We want to find the biaxial strain in the (001) plane at which Rb2Pd3Se4 (Fddd) has a density of 5.69 g/cm³, give or take 0.01 g/cm³. The runs use PBEsol in VASP. Only the settings -1.5, -0.75, 0, +0.75 and +1.5 % can be computed, and the search is restricted to these values.

The search begins at 0 %, with a result of 5.64 g/cm³. The result so far is too low, and stretching a crystal usually lowers its density. On that basis the search continues with -1.5 %, which returns 5.73 g/cm³. Following a straight line through the last two runs leads to roughly -0.83 %. The closest available setting, -0.75 %, yields 5.68 g/cm³. This meets the target of 5.69 g/cm³ within the tolerance, so no further runs are needed.